## Selecting by volume per atom among crystals that contain indium

My question here is which of 9 crystals that contain indium reaches a volume per atom of 24.476 Å³, with a tolerance of 0.700 Å³. I answered it by calculating candidates one after another with PBE in VASP.

For each candidate the mean atomic mass is already known. It is listed in the following table.

| candidate | structure | mean atomic mass (u) |
|---|---|---|
| InN | WC type | 64.41 |
| GaIn4As5 | I-4m2 | 90.36 |
| AlIn4Sb3N2 | R3m | 87.96 |
| TaInAg2O5 | P4mm | 65.72 |
| Mn3InN | Pm-3m | 58.73 |
| AlIn6Sb3As4 | R3m | 98.63 |
| Al5InN6 | P2/m | 27.81 |
| Al7InN8 | P3m1 | 25.98 |
| ZrMnInAu | P4mm | 114.49 |

For crystals that contain indium, previous results indicate that the volume per atom is mostly larger when the mean atomic mass is higher. This tells me which candidate to take next.

The search starts with Al5InN6. Its volume per atom is 9.241 Å³. This is too low, so I turned to a crystal with a higher mean atomic mass: AlIn4Sb3N2, whose mean atomic mass is 87.96 u. It gives 26.285 Å³. Too high. The next choice is therefore TaInAg2O5, with a lower mean atomic mass of 65.72 u. Its result is 15.005 Å³. In all, I made three runs in this search. On the evidence of those runs and of the rule by which candidates were chosen, the crystal I was seeking should have a mean atomic mass between 65.72 u and 87.96 u, but no candidate left untried lies in that interval. The closest value among my results was 26.285 Å³, obtained for AlIn4Sb3N2.